### The mean nearest-neighbour distance of HgSe (zinc blende) as a function of biaxial strain in the (111) plane, with a search for a target value

For HgSe (zinc blende), I want the biaxial strain in the (111) plane that puts the mean nearest-neighbour distance at 2.650 Å, within 0.002 Å. The runs use r2SCAN in the unnamed code. The available settings are -2.4, -1.2, 0, +1.2 and +2.4 %, and I have no runs between them.

At -1.2 %, the first result is 2.665 Å. So far the result is too high, and stretching a crystal usually moves its atoms apart. I therefore tried -2.4 % next and got 2.650 Å. That is close enough to the target of 2.650 Å, and the search ends here.